The task is to find which of 11 crystals that contain germanium has a transverse speed of sound of 1.815 km/s, within 0.080 km/s. For this, the transverse speed of sound of one candidate after another is calculated with PET-OMat-S, using UPET.

Before the search is started, the known values of volume per atom for the candidates are listed, taken from earlier calculations.

\begin{tabular}{lr}
\hline
candidate & volume per atom (Å³) \\
\hline
ZrHf3Pt4Ge4 (P-43m) & 19.7 \\
Ge11Pb5 (P3m1) & 29.9 \\
IrRu3Ge4 (R3) & 14.8 \\
Ni2Ir2SiGe (P4mm) & 13.1 \\
In8Ge2Sb4SeS (Amm2) & 33.3 \\
Ge3C (R3m) & 17.6 \\
HfNiSiGe (P2\_1/m) & 16.6 \\
CdGePN (P3m1) & 18.8 \\
Mn3Fe6Si2Ge (Immm) & 11.1 \\
Si7Ge8C (Cm) & 20.4 \\
Si3Ge2SnN8 (C2) & 11.3 \\
\hline
\end{tabular}

For crystals that contain germanium, the volume per atom and the transverse speed of sound have mostly moved in opposite directions in earlier results: a larger volume per atom went with a lower transverse speed of sound. The next candidate is chosen on this basis. To begin with, the transverse speed of sound of Ni2Ir2SiGe is calculated. It is 2.312 km/s. The value is too high. The next candidate is therefore HfNiSiGe, whose volume per atom of 16.6 Å³ is larger, and 2.018 km/s is found for it. A linear estimate from the last two results gives a volume per atom of about 19.0 Å³ for the target. Among those left, CdGePN is nearest with 18.8 Å³. It gives 2.666 km/s. For CdGePN, the result moved away from the target rather than towards it. It can be seen that volume per atom is not the only thing that matters. The search is therefore carried on. A larger volume per atom should bring the value down, so Ge11Pb5 is chosen, with 29.9 Å³. Its result is 1.835 km/s. This crystal is therefore the one that was looked for, and the search is complete.